# Searching among crystals that contain silicon for a given effective electron mass

With r2SCAN in VASP, the effective electron mass of 15 crystals that contain silicon is calculated in turn to find one within 0.02 mₑ of 0.30 mₑ.

Known values of band gap from earlier calculations:

```
candidate              band gap (eV)
HfSiO4 (F-43m)                  5.37
LuScSiGeO7 (P1)                 5.17
ZnAg2SiS4 (I-42m)               1.66
HfZn4SiO8 (I-4)                 3.02
ZrHfSi2O8 (Amm2)                3.58
GaCuSiO4 (C2/m)                 0.30
HfSiO4 (Imm2)                   5.40
Ag2HgSiTe3S (Cm)                0.63
Si5GeN8 (R-3m)                  3.03
Cs2SiCl6 (Fm-3m)                3.87
HfSi2GeO8 (C2)                  5.25
ZnSiAsP (Cc)                    1.43
SiC (zinc blende)               1.72
Si4Ge5Sn (I-4m2)                0.44
TaIrSi (half-Heusler)           1.02
```

For crystals that contain silicon, earlier results link a larger band gap to a larger effective electron mass in most cases, which guides the choice of candidate.

1. For Si5GeN8, the first candidate, the effective electron mass is 0.33 mₑ.
2. The value is too high, so HfZn4SiO8 is tried next for its smaller band gap of 3.02 eV. It gives 0.36 mₑ.
3. HfZn4SiO8 does not follow the rule of thumb: its result is further from the target. Other factors besides the band gap play a part, and the search continues. With the value too high, ZnAg2SiS4 follows, with a smaller band gap of 1.66 eV. It yields 0.23 mₑ.
4. The value is too low, so SiC is tried next for its larger band gap of 1.72 eV. It gives 0.29 mₑ.

This crystal is the one looked for, found after four runs.